## A search for a target in-plane stress of HfSe2 (CdI2 type) by adjusting the biaxial strain in the (0001) plane

Using LDA in SIESTA, we search for the biaxial strain in the (0001) plane that gives HfSe2 (CdI2 type) an in-plane stress of 2.103 GPa, within 0.200 GPa. The choice is limited to -1.5, -0.75, +0.75 and +1.5 %, because runs were possible only at these settings.

At -0.75 %, the first calculation gives -1.178 GPa.

Up to this point the value was too low. It is known that more stretching needs more tensile stress, so the search moved to +0.75 % and obtained 1.112 GPa.

A linear estimate based on the last two runs points to about +1.40 %. We therefore run at +1.5 %, the closest available setting, and obtain 2.169 GPa.

This is within the tolerance, so the search ended after three runs.